Finding a desired effective hole mass among crystals of space group R3m

This search covers 10 crystals of space group R3m. We seek an effective hole mass of 0.522 mₑ within 0.030 mₑ. Each candidate is calculated in turn with LDA in SIESTA 5.4.2. All geometries had been optimized with PBEsol before this work.

The table lists the band gap of each candidate, taken from earlier calculations.

```
candidate       band gap (eV)
Sc2ZnO4                 2.659
Zn4CdS5                 1.628
BaSr2Zr2Nb2O12          2.049
Al3Ga4N7                2.529
ScZnAlO4                2.548
Hf2CoAuSn2              0.836
Al3Ga4As7               0.771
AlInTeC                 0.672
Al3Ga4P7                1.374
Rb2TeI3Cl3              1.726
```

For crystals of space group R3m, band gap and effective hole mass mostly rise together in earlier results. A larger band gap therefore suggests a larger effective hole mass.

For Sc2ZnO4, the first candidate, the effective hole mass is 0.976 mₑ. Too high, so a crystal with a smaller band gap is tried: Rb2TeI3Cl3, at 1.726 eV, which gives 0.951 mₑ. This is too high, so a crystal with a smaller band gap is next: Hf2CoAuSn2, with 0.836 eV. It gives 0.477 mₑ. Since this is too low, a crystal with a larger band gap is taken next: Al3Ga4P7, with a band gap of 1.374 eV, which gives 0.264 mₑ. The value for Al3Ga4P7 moved away from the target. Thus band gap is not the only factor. We go on. Since the value is too low, we try Zn4CdS5. Its band gap of 1.628 eV is larger. The result is 0.517 mₑ. This crystal matches the target of 0.522 mₑ. No further candidates are needed.